Tuning of the density of ZnCdSeS (Cm) by biaxial strain in the (010) plane

The biaxial strain in the (010) plane at which the density of ZnCdSeS (Cm) reaches 4.909 g/cm³ within 0.020 g/cm³ is sought. It is determined by PBE calculations with VASP. Results can be obtained at -3, -1.5, 0, +1.5 and +3 % and at no intermediate or additional settings.

Starting at +3 %, the result is 4.675 g/cm³. It is known that stretching a crystal usually lowers its density. With the current value too low, +1.5 % was therefore chosen next, and 4.759 g/cm³ was obtained. The linear estimate based on the last two runs is −1.2 %. Taking the nearest available setting, −1.5 %, yields 4.914 g/cm³. With this, 4.909 g/cm³ is matched within the tolerance after three runs, and the search is closed.